A search among crystals that contain gallium for a chosen minimum direct gap

The task: among 10 crystals that contain gallium, find one with a minimum direct gap of 1.45 eV, within 0.10 eV. Each candidate is calculated in turn with r2SCAN+rVV10 in VASP 6.6.1. The geometry was not relaxed here. That step used PBE beforehand.

Each candidate comes with a known mean atomic mass:

\begin{tabular}{lr}
\hline
candidate & mean atomic mass (u) \\
\hline
YGaN2 (P3m1) & 46.7 \\
ScGa2N3 (P6\_3mc) & 37.7 \\
Ga6AsP5 (P3m1) & 54.0 \\
Ga2InN3 (Cm) & 49.4 \\
GaIn2AsP2 (Cm) & 72.7 \\
ScGaO3 (I4/mcm) & 32.5 \\
Ga4SbAsP2 (Cm) & 67.2 \\
AlGaIn2O6 (Cm) & 42.2 \\
AlGaO3 (C2/m) & 28.9 \\
LiMg6GaO8 (P4/mmm) & 21.9 \\
\hline
\end{tabular}

Among crystals that contain gallium, a higher mean atomic mass mostly goes with a smaller minimum direct gap. Earlier results show this. We use it to pick the next candidate.

We start with ScGaO3. The result is 2.96 eV. Too high. We move to a higher mean atomic mass and pick Ga6AsP5 (54.0 u). The result is 1.27 eV. A straight line through the last two results puts the target at a mean atomic mass of about 51.7 u. Of those left, Ga2InN3 comes nearest, at 49.4 u. It gives 0.91 eV. Ga2InN3 did not follow the trend. Its result lies further from the target. Clearly mean atomic mass is only part of the picture. The search goes on. Since the value is too low, the next candidate is AlGaIn2O6, with a lower mean atomic mass of 42.2 u. Its result is 2.27 eV. Draw a straight line through the last two results. It reaches the target near a mean atomic mass of 46.5 u. The closest remaining candidate is YGaN2 (46.7 u), which gives 1.50 eV. This is within the tolerance. It is the crystal we were looking for.